Finding the biaxial strain in the (001) plane at which NiPdSiGe (Pmn2_1) reaches a target volume per atom

Target: a volume per atom of 13.992 Å³ for NiPdSiGe (Pmn2_1), within 0.020 Å³. Setting to vary: biaxial strain in the (001) plane. Each value is calculated with PBEsol in VASP. The available settings are -0.8, 0, +0.8 and +1.6 %. No other values can be run.

Starting at 0 % gives 13.899 Å³. The current result is too low. We know that stretching a crystal usually gives it more volume. So we move to +0.8 %. The result there is 14.006 Å³. The tolerance is met, and no further run is needed.